Our task is to find the biaxial strain in its plane at which WMoS4 (single layer) has an electron affinity of 3.99 eV, within 0.02 eV. We shall do this by running PBEsol calculations in VASP. Runs are possible at 0, +0.75, +1.5 and +2.25 %, and at no other settings in between or beyond these.

We begin at +2.25 %, which gives 4.35 eV. Our first run sat at one end of the range of settings, and the value it gave was too high. The only way forward is towards the other end, so we try +1.5 % next and obtain 4.23 eV. If we draw a straight line through the last two results, it meets the target at roughly 0.00 %. We therefore run at 0 %, the closest available setting, and get 4.00 eV. This lies within the tolerance, so the search is finished after three runs.

To sum up, the following table gathers the runs described so far, listed in the order in which they were done.

| strain (%) | electron affinity (eV) |
|---|---|
| 2.25 | 4.35 |
| 1.5 | 4.23 |
| 0 | 4.00 |